Which of 11 crystals of two elements has a bulk modulus of 19.67 GPa, within 2.00 GPa? We calculate the bulk modulus for one candidate at a time, with PBE+D3(BJ) in GPAW 26.7.0. Earlier calculations supply one number per candidate: its volume per atom. The table gives these numbers.

```
candidate	structure	volume per atom (Å³)
In2S3	R-3m	22.0
ZnCl2	P4_2/nmc	23.8
SbI3	P-31m	40.5
TaS2	CdI2 type	18.5
TiS2	P6_3/mmc	18.3
ZnSe2	Pa-3	20.4
InS	C2/m	22.9
ZnSe	rock salt	18.4
AlAs	zinc blende	22.8
ZnSe	wurtzite	22.6
Al2S3	P-3m1	18.2
```

For crystals of two elements, earlier results point one way. When the volume per atom is larger, the bulk modulus is mostly lower. That helps decide which candidate to try. We start with ZnSe (wurtzite). The result is 63.99 GPa. Too high. ZnCl2 has a larger volume per atom, namely 23.8 Å³, so it comes next. It gives 18.72 GPa. The result is within the tolerance of the target value. This crystal is the answer.